This page records a search among 13 crystals of space group R-3m that contain silicon for a formation energy of -0.2677 eV/atom (tolerance 0.0300 eV/atom). Calculations were done one by one with MACE-MPA-0 in MACE. The table below gives the mean nearest-neighbour distance of each candidate, taken from earlier calculations.

| candidate | mean nearest-neighbour distance (Å) |
|---|---|
| CoNi4Si10 | 2.335 |
| PdRuSi4 | 2.460 |
| Si5CN8 | 1.808 |
| CoNiSi2Ge2 | 2.363 |
| CoNiSi4 | 2.319 |
| Hf4WSi5 | 2.617 |
| SiSn | 2.551 |
| Co2Ni3Si10 | 2.320 |
| TaVSi2 | 2.435 |
| SiCO4 | 1.433 |
| Co4NiSi10 | 2.313 |
| VNiSi4 | 2.365 |
| Hf5Si4N | 2.554 |

Among crystals of space group R-3m that contain silicon, a larger mean nearest-neighbour distance has mostly gone with a higher formation energy in earlier results, so I let that guide which candidate to try.

The first candidate is SiCO4, and its formation energy comes out as -1.7883 eV/atom. Since the result is below the target, I picked SiSn, with a larger mean nearest-neighbour distance of 2.551 Å. Its result is 0.1633 eV/atom. From a linear estimate over the last two runs, the mean nearest-neighbour distance should be about 2.304 Å. The closest remaining candidate is Co4NiSi10 at 2.313 Å, which gives -0.4720 eV/atom. Linear estimate: mean nearest-neighbour distance of about 2.390 Å. Nearest candidate left: VNiSi4 (2.365 Å), result -0.2359 eV/atom. To bring the value down I chose CoNi4Si10, with a smaller mean nearest-neighbour distance (2.335 Å). It gives -0.3894 eV/atom. Too low. I moved to CoNiSi2Ge2, whose mean nearest-neighbour distance is larger at 2.363 Å, and got -0.2907 eV/atom. That matches the target of -0.2677 eV/atom within the tolerance, so this crystal is the one, found after six runs.